**Finding the strain along [010] under uniaxial stress that gives Sc3AlO6 (Cm) a desired effective hole mass**

We ask at which strain along [010] under uniaxial stress the effective hole mass of Sc3AlO6 (Cm) reaches 2.48 mₑ, within 0.01 mₑ, and answer this with PBE calculations in SIESTA. Runs are available at -1.6, -0.8, 0 and +0.8 % and at no other settings.

Our first calculation was done at -1.6 %. It yields 2.32 mₑ. Because the first run was already at a limit of the range and came out too low, the remaining choices all fall on one side. -0.8 % was next in line and produced 2.36 mₑ. Since the previous step had not gone far enough, we moved further in the same direction, to 0 %, which gives 2.48 mₑ. This meets the target of 2.48 mₑ within the tolerance, which concludes the search.